The target is a formation energy of -0.4899 eV/atom, within 0.0900 eV/atom. There are 12 crystals that contain tungsten to choose from. Candidates are calculated one by one, using PBEsol in GPAW.

We start from known values. Earlier calculations give the mean nearest-neighbour distance of all candidates, listed here.

```json
[
  {"candidate": "HfTa2W2C5 (C2/m)", "mean nearest-neighbour distance (Å)": 2.178},
  {"candidate": "WPbSe4 (I4_1/a)", "mean nearest-neighbour distance (Å)": 2.442},
  {"candidate": "W2Mo4Si3C3 (P321)", "mean nearest-neighbour distance (Å)": 2.279},
  {"candidate": "TiW4 (R-3m)", "mean nearest-neighbour distance (Å)": 2.706},
  {"candidate": "TiWMoSi6 (Fmm2)", "mean nearest-neighbour distance (Å)": 2.612},
  {"candidate": "WC2 (P6_222)", "mean nearest-neighbour distance (Å)": 2.146},
  {"candidate": "Ru12WMo3 (Pmm2)", "mean nearest-neighbour distance (Å)": 2.665},
  {"candidate": "Ru8W (I4/mmm)", "mean nearest-neighbour distance (Å)": 2.660},
  {"candidate": "Sr2CaWO6 (Fm-3m)", "mean nearest-neighbour distance (Å)": 2.143},
  {"candidate": "WMo7 (P2/m)", "mean nearest-neighbour distance (Å)": 2.709},
  {"candidate": "W2MoGe6 (C222)", "mean nearest-neighbour distance (Å)": 2.639},
  {"candidate": "WSiO5 (I4mm)", "mean nearest-neighbour distance (Å)": 1.723}
]
```

Earlier results cover crystals that contain tungsten. In them, the formation energy is mostly higher where the mean nearest-neighbour distance is larger. This helps decide which candidate to try.

The search begins with Ru8W. The formation energy is 0.0914 eV/atom. The value is too high. The next crystal, WPbSe4, has a smaller mean nearest-neighbour distance: 2.442 Å. It gives -0.1697 eV/atom. Draw a straight line through the last two results. It reaches the target near a mean nearest-neighbour distance of 2.175 Å. The closest remaining candidate is HfTa2W2C5, with 2.178 Å. Its result is -0.4336 eV/atom. That is close enough to -0.4899 eV/atom. So this crystal is the answer. It took three runs.